## A search among crystals that contain sodium for a chosen mean nearest-neighbour distance

I searched 12 crystals that contain sodium for a mean nearest-neighbour distance of 3.137 Å, allowing 0.050 Å. The calculations were made with PBE in the unnamed code, one candidate after another.

The mean atomic mass is already known for every candidate and is listed below:

| candidate | structure | mean atomic mass (u) |
|---|---|---|
| Na3Li5Se4 | P-43m | 35 |
| Na6BiAs | P4/mmm | 53 |
| Na2Si2O5 | P4/mmm | 20 |
| Na3TlTe3 | Pm-3m | 94 |
| Na2O | P6_3/mmc | 21 |
| Na2CrFeF6 | C2/m | 27 |
| NaAlO2 | P4_12_12 | 20 |
| NaSc2CuTe4 | P4/mmm | 86 |
| NaScZr2O6 | Amm2 | 35 |
| Na3Hg2 | P4/mbm | 94 |
| Na2TaAsO6 | R-3 | 40 |
| Na5LiS6 | Amm2 | 26 |

Earlier results for crystals that contain sodium show that those with a higher mean atomic mass mostly have a larger mean nearest-neighbour distance. I used this to guide the choice of candidates.

The first calculation, for Na3Li5Se4, gave 2.722 Å. As the value was too low, I moved to Na2TaAsO6, whose mean atomic mass of 40 u is higher. It gave 1.974 Å. This went against the rule of thumb: with Na2TaAsO6, the value moved further from the target. Evidently the mean atomic mass is not the only factor, and I continued. To bring the value up, the next crystal needed a higher mean atomic mass. I took Na3TlTe3, with 94 u, and the result was 3.156 Å. This is the crystal I was looking for, so the search ends here.